The search concerned TiAlCu2 (Heusler): at which pressure would its Young's modulus be 197 GPa, within 3 GPa? It was carried out with PBEsol in VASP. Only the settings 0, 4, 8 and 16 GPa were open to calculation.

The value obtained in the first run, at 0 GPa, was 168 GPa. A value that was too low came from the first run, which had used the outermost setting. This left settings on a single side, and the run with 4 GPa that came next gave 183 GPa. The last two runs, joined by a straight line, pointed to about 7.7 GPa. The next run was therefore made at 8 GPa, the nearest setting available, and gave 196 GPa. It fell within the tolerance, so the search stopped at this point.